Calculations with PET-OMat-S, run in UPET, are used to find the share of In replaced by Al at which In2PN (Pmc2_1) has a lattice parameter a of 3.740 Å to within 0.020 Å. The available settings are limited to 0, 25, 62.5, 87.5 and 100 %.

Starting at 87.5 % gives 3.521 Å. As the value is too low and the direction is not yet known, the next run is at 62.5 %. It yields 3.554 Å. Moving on in the same direction to 25 % gives 3.740 Å. The result is close enough to the target, and no further runs are needed.